# Searching crystals that contain mercury for a chosen formation energy

We look for a crystal with a formation energy of −0.618 eV/atom within 0.050 eV/atom among 13 crystals that contain mercury. Each candidate gets its own LDA calculation in CP2K. The candidates and their known mean atomic masses:

```
candidate          mean atomic mass (u)
Zr2CdHgS6 (R32)                    68.8
MgZnHg6Se2S6 (Cm)                 102.7
ZnCdHgS3 (Imm2)                    79.1
Zn5HgS6 (P3m1)                     60.0
Zn2HgSbP (P4mm)                    96.8
Hg3Pb2S5 (I-4m2)                  117.6
CdHg4Te4Se (R-3m)                 150.4
HgAs2O6 (P-31m)                    49.6
Cd5HgS6 (P3m1)                     79.6
HgPbF6 (P4/mmm)                    65.2
Hg3PbSe4 (P-43m)                  140.6
Zn2HgSn (F-43m)                   112.5
MgHg3Te4 (P-43m)                  142.1
```

For crystals that contain mercury, earlier results link a higher mean atomic mass mostly to a higher formation energy. We pick candidates with this in mind.

We start with MgZnHg6Se2S6, which gives −0.450 eV/atom.

Since the value is too high, we choose Zn2HgSbP, with a lower mean atomic mass of 96.8 u, and obtain 0.148 eV/atom.

With Zn2HgSbP, the value moves the wrong way, which shows that the mean atomic mass is not the only factor. We keep searching. Since the value is too high, we choose HgAs2O6, with a lower mean atomic mass of 49.6 u, and obtain −1.211 eV/atom.

A linear estimate from the last two results suggests a mean atomic mass of roughly 70.2 u. The closest remaining candidate is Zr2CdHgS6 (68.8 u), which yields −1.119 eV/atom.

That is too low, so we take a crystal with a higher mean atomic mass: Cd5HgS6, with 79.6 u. It gives −0.600 eV/atom.

The result satisfies the target −0.618 eV/atom, so the search ends here. It takes five runs.